Which of these 16 films with (10-10) faces that contain oxygen has an ionisation energy of 5.860 eV, give or take 0.100 eV? We work through them one by one with PBEsol runs in GPAW 26.7.0.

Below is the band gap per candidate, as found in earlier calculations.

```
candidate          crystal structure                     film  band gap (eV)
Zn3S2O(10-10)                      –   10 Å, O at the surface            1.7
RhAgO2(10-10)               P6_3/mmc                    7.9 Å            0.1
Zn2TeO(10-10)                      –    7 Å, O at the surface            1.1
ZnO(10-10)                  wurtzite                    5.6 Å            1.3
Mg2Zn3SnO6(10-10)                  –  10 Å, Sn at the surface            1.1
BaSr2O3(10-10)                 P-3m1                    9.6 Å            0.6
Zn3Se2O(10-10)                     –   10 Å, O at the surface            1.0
Zn3Te2O(10-10)                     –   11 Å, O at the surface            0.6
HfSiO4(10-10)                 P6_3mc                    5.1 Å            4.6
MgZn5O6(10-10)                  P31m                    9.7 Å            1.6
MgO(10-10)                  wurtzite                   14.3 Å            2.9
Si5S2O8(10-10)                     –    7 Å, S at the surface            1.4
Sc2GaInO6(10-10)               P-3m1                    8.7 Å            2.0
CaMgO2(10-10)                   R-3m                    5.5 Å            2.2
SiO2(10-10)                        –    7 Å, O at the surface            2.2
SnO2(10-10)                   P3_121                   10.6 Å            1.3
```

Among films with (10-10) faces that contain oxygen, a larger band gap mostly goes with a higher ionisation energy in earlier results. We use that to guide the choice. Si5S2O8(10-10) goes first and gives 6.578 eV. The last result is above the target, so the search moves to a smaller band gap. BaSr2O3(10-10), with 0.6 eV, gives 2.658 eV. Below target. Next is ZnO(10-10), with a larger band gap (1.3 eV). Result: 5.894 eV. So this crystal is the one the search was after. Done after three runs.